At which strain along [010] under uniaxial stress does the effective electron mass of Li2TaNbO6 (C2) reach 1.765 mₑ, within 0.020 mₑ? I answer this with WC calculations in SIESTA. For this exercise, runs are possible at 0, +0.5, +1 and +1.5 % only.

I begin with +1 %, which yields 1.809 mₑ. I am above the target and do not yet know in which direction to go. At 0 % I get 1.681 mₑ.

A straight line through the last two runs reaches the target at about +0.66 %. The nearest setting available is +0.5 %, and it gives 1.711 mₑ. I have to stop without a setting that fits. +0.5 % and +1 % sit next to each other and bracket 1.765 mₑ, but each result is outside the tolerance. Of the two, +1 % comes closest at 1.809 mₑ. On a straight line between them, the target would be met at about +0.78 %.